Calculations with PBEsol in the unnamed code are used, one candidate at a time, to find which of 17 crystals that contain indium has an isotopically pure lattice thermal conductivity at 300 K of 11.5 W/(m K) to within 0.4 W/(m K).

The table below lists the Debye temperature of each candidate, taken from earlier calculations.

| candidate | structure | elastic Debye temperature (K) |
|---|---|---|
| Ga2In2Sb3As | Pmm2 | 228 |
| In5Sb3As2 | Imm2 | 209 |
| AlGa3InSb5 | R3m | 239 |
| InSb | zinc blende | 195 |
| Ga4In2Sb3As3 | P3m1 | 254 |
| CuInS2 | I-42d | 286 |
| AlGa2InSb4 | P3m1 | 231 |
| Al3GaInAs5 | R3m | 331 |
| Al2GaIn2As5 | R3m | 299 |
| AlGa2In2P5 | I-4m2 | 373 |
| AlGa2InSb4 | Amm2 | 239 |
| AlGaInAs3 | P3m1 | 304 |
| AlGaInSb3 | P3m1 | 235 |
| In6Sb2AsP3 | P3m1 | 232 |
| In2SbAs | P3m1 | 208 |
| In5SbAs3P | R3m | 230 |
| GaIn4As2P3 | Imm2 | 285 |

The choice of the next candidate draws on earlier results for crystals that contain indium: there, a higher Debye temperature mostly accompanies a higher isotopically pure lattice thermal conductivity at 300 K.

1. First, Ga2In2Sb3As is calculated, giving an isotopically pure lattice thermal conductivity at 300 K of 9.4 W/(m K).
2. With the value too low, AlGa3InSb5 follows, having a higher Debye temperature of 239 K. It gives 12.0 W/(m K).
3. To bring the value down, the next candidate is AlGaInSb3, whose Debye temperature is lower at 235 K. The result is 12.6 W/(m K).
4. The result for AlGaInSb3 moved away from the target, against the rule of thumb, so Debye temperature is not all that counts. The search continues. Next comes AlGa2InSb4 (P3m1), chosen for its lower Debye temperature of 231 K because the last result was too high, and it yields 11.7 W/(m K).

This crystal is therefore the one that was sought.